This search seeks the pressure for which AlP (wurtzite) has a minimum direct gap of 2.51 eV, with a tolerance of 0.02 eV. Each run is a PBEsol calculation performed in Elk 10.4.9. Calculations are available only at the following settings: 0, 2, 4 and 8 GPa.

A first calculation is made at 0 GPa and returns 2.32 eV. The first run used the extreme setting, and the value it gave is too low. Only settings on one side of the range remain, so 4 GPa is tried next. It gives 2.46 eV.

Although the change was in the right direction, the target was not reached. Continuing to 8 GPa yields 2.58 eV. Although 2.51 eV lies between the results for 4 GPa and 8 GPa, which are adjacent among the available settings, neither result falls within the tolerance. Of the two, 4 GPa comes closest, with 2.46 eV. Interpolating linearly gives an estimate of about 5.7 GPa.